## Crystals of space group C2 screened by minimum direct gap

Among 11 crystals of space group C2, one with a minimum direct gap of 2.213 eV, within 0.200 eV, was sought. Each candidate was calculated in turn with r2SCAN in GPAW. All crystal structures came from an earlier relaxation with PBEsol. The following table lists the mean atomic mass of each candidate, which was known before any calculation.

```
candidate,mean atomic mass (u)
ScInSi2O7,29.8
ZrSi2O6,27.0
KInP2S7,40.0
Ga2In4As5P,83.7
In2Cu2Te3S,96.4
In2Cu2SeS3,66.5
AlAgAs2P2,57.8
Al5Ga2As7,57.1
ZrSnO4,45.7
Si3SnO8,27.6
Si3CO8,18.7
```

Candidates were chosen using a trend seen in earlier results for crystals of space group C2, where a higher mean atomic mass mostly came with a smaller minimum direct gap.

First, Ga2In4As5P was calculated, giving 0.381 eV. Being too low, this pointed to a crystal with a lower mean atomic mass. The choice was In2Cu2SeS3, with 66.5 u, and it gave 0.293 eV. For In2Cu2SeS3, the value moved the wrong way despite the rule of thumb, which showed that the mean atomic mass was not the only factor. The search was continued. Since the value was too low, ZrSnO4 was calculated next, as its mean atomic mass of 45.7 u was lower. The result was 3.308 eV. The straight line through the two latest results met the target at a mean atomic mass of about 53.3 u, and Al5Ga2As7, at 57.1 u, was the nearest candidate left. It gave 2.098 eV. This crystal satisfied the target within the tolerance, and no further candidates were checked.